At what pressure does Mg3H4Se5 (P-3m1) reach a mean nearest-neighbour distance of 1.8603 Å, to within 0.0010 Å? Calculations with PBE+D3(BJ) in VASP can settle this. You can't pick an arbitrary value here. Runs are possible only at 0, 2, 4 and 6 GPa.

A first calculation at 0 GPa comes out at 1.8897 Å. At this point the result is too high. The physics helps here: pressure usually brings the atoms closer together. So 4 GPa is the sensible next step, and it returns 1.8685 Å. The linear estimate through the last two runs is about 5.5 GPa. Running the nearest setting, 6 GPa, gives 1.8600 Å. That meets the target within the tolerance, and the search ends here.